# A search among crystals of space group F-43m that contain mercury for a prescribed formation energy

Calculations with PET-OMat-S in UPET 0.3.1 are used to identify which of 8 crystals of space group F-43m that contain mercury has a formation energy of -0.151 eV/atom, within 0.020 eV/atom. The candidates are treated one at a time. Values of the volume per atom, known from earlier calculations, are tabulated below for all candidates.

| candidate | volume per atom (Å³) |
|---|---|
| LiMgHgPd | 17.4 |
| ErYCdHg | 25.7 |
| Li2HgBi | 23.1 |
| NaNdMgHg | 26.7 |
| GdZnHgPt | 20.6 |
| AuHg2Bi | 24.6 |
| KNdMgHg | 31.2 |
| Al4GaHgSe8 | 23.5 |

Within crystals of space group F-43m that contain mercury, earlier results show a higher formation energy mostly accompanying a larger volume per atom, which guides the selection.

For ErYCdHg, the first candidate, the calculated formation energy is -0.413 eV/atom.

This is too low, so a crystal with a larger volume per atom is taken next: KNdMgHg, whose volume per atom is 31.2 Å³. It gives 0.029 eV/atom.

With the value too high, NaNdMgHg is chosen next for its smaller volume per atom of 26.7 Å³. Its result is -0.147 eV/atom.

This crystal is the one looked for, and no further candidates need to be examined.